# Determination of the strain along [010] under uniaxial stress that yields a prescribed density in FeCo2Pt (Pmm2)

The aim is a density of 12.668 g/cm³ for FeCo2Pt (Pmm2), with a tolerance of 0.008 g/cm³. The required strain along [010] under uniaxial stress is located by a series of PBEsol calculations in VASP 6.6.1. The settings considered here are restricted to 0, +0.8, +1.6 and +2.4 %.

The first run, at +1.6 %, yields 12.727 g/cm³. It is known that stretching a crystal usually lowers its density. With the current value too high, the calculation was therefore repeated at +2.4 %, which yielded 12.672 g/cm³. The result is therefore sufficiently close to the target of 12.668 g/cm³, and no further runs were needed.